This study searches for the share of Cu replaced by Ag that brings the density of CuScO2 (R-3m) to 4.785 g/cm³, to within 0.050 g/cm³, using HSE06 calculations in VASP 6.6.1. Runs can be performed at 0, 25, 50, 75 and 100 %, and at no settings in between.

Starting from 75 %, the first result is 5.274 g/cm³.

The value is above the target. Since one run alone does not indicate the direction, a second calculation follows at 100 %, yielding 5.508 g/cm³.

From the last two runs, a linear estimate puts the target at about 23 %. The closest setting available is 25 %, and there the result is 4.785 g/cm³.

Since this falls within the tolerance, the search is finished.